Using PBE0 in VASP, we calculate the band gap of 12 crystals that contain fluorine one at a time until one comes to 5.168 eV, within 0.300 eV. Before these calculations, the structures were relaxed with a different method, PBE.

For every candidate we already know the mean atomic mass, given in the following table.

| candidate | structure | mean atomic mass (u) |
|---|---|---|
| Cs2CdHgF6 | Fm-3m | 69 |
| CsAuF2 | R-3m | 92 |
| CdPbF4 | P4/mmm | 66 |
| K2NaScF6 | Fm-3m | 26 |
| AlF3 | R-3c | 21 |
| Na5AgF6 | P2/m | 28 |
| K2TiF6 | P-3m1 | 27 |
| BaF2 | fluorite | 58 |
| ScF3 | ReO3 type | 25 |
| NaBiI2F2 | P4mm | 87 |
| CsSbF6 | R-3 | 46 |
| MgF2 | Imma | 21 |

Within crystals that contain fluorine, earlier results show the mean atomic masses and band gaps mostly moving in opposite directions, with a higher mean atomic mass usually meaning a smaller band gap. This is what guides our choice.

We start with CsAuF2, which gives 2.775 eV.

Since this falls short, the next candidate should have a lower mean atomic mass. We take Cs2CdHgF6, with 69 u, and get 4.354 eV.

Drawing a straight line through the last two points, we expect the target at a mean atomic mass of roughly 57 u. BaF2, with 58 u, is nearest among those left. Its result is 9.306 eV.

Going by a linear estimate through the last two results, the target lies at a mean atomic mass near 67 u. Among the remaining crystals, CdPbF4 is closest with 66 u, and it gives 5.263 eV.

This is the crystal we were looking for, and the search ends here.